**Search over biaxial strain in the (001) plane for a target minimum direct gap in MgS (rock salt)**

Below, the biaxial strain in the (001) plane is varied for MgS (rock salt) until its minimum direct gap lies within 0.02 eV of 3.63 eV. The calculations were done in VASP with PBE. Results can be looked up for the settings -1.5, 0, +1.5 and +3 %, but not for any intermediate setting.

At -1.5 %, the first run gives 3.72 eV. The first run was made at an extreme setting, and the result was above the target. Only one side of the range is left to try. With +1.5 % the value is 3.42 eV. The last two runs, joined by a straight line, point to about -0.6 %. The nearest available setting is 0 %. It gives 3.62 eV. Since this is within the tolerance, the search is complete.